Finding a crystal with a chosen ionisation energy among films with (111) faces

We have 16 films with (111) faces and want the one whose ionisation energy is 9.41 eV, give or take 0.20 eV. Each candidate is calculated separately with HSE06@PBE in GPAW 26.7.0. Before these calculations, the structures had been relaxed with a different method, r2SCAN.

Previous calculations have already provided the band gap of all candidates, as shown here:

```
candidate      crystal structure              film  band gap (eV)
Si(111)                  diamond  15.7 Å, H-capped            1.5
Rb2S(111)           antifluorite             4.5 Å            2.5
C(111)                   diamond  10.3 Å, H-capped            3.4
CaCl2(111)              fluorite            15.3 Å            6.5
Rb2SnBr6(111)              Fm-3m            12.3 Å            2.6
Mg3P2(111)                 Pn-3m            10.4 Å            2.1
Cs2PtI6(111)               Fm-3m             6.5 Å            1.8
CaF2(111)               fluorite            12.6 Å            8.8
Li2O(111)           antifluorite             7.9 Å            4.3
BaCl2(111)              fluorite             8.4 Å            6.6
SrF2(111)               fluorite            13.2 Å            8.4
Cs2SnCl6(111)              Fm-3m            18.6 Å            4.1
Cs2SeBr6(111)              Fm-3m            18.5 Å            2.8
Li2Se(111)          antifluorite            17.4 Å            4.0
K2S(111)            antifluorite            17.0 Å            3.0
Cs2ZrI6(111)               Fm-3m            13.3 Å            3.1
```

For films with (111) faces, previous results suggest that the band gap and the ionisation energy tend to rise together. So a candidate with a larger band gap is likely to have a higher ionisation energy as well.

Starting with Cs2SnCl6(111), the result is 7.80 eV. That is too low, so the next candidate should have a larger band gap: CaCl2(111), with 6.5 eV. It gives 8.29 eV. To bring the value up, the next candidate needs a larger band gap. That is SrF2(111), with 8.4 eV, which gives 9.50 eV. So this crystal is the one, found after three runs.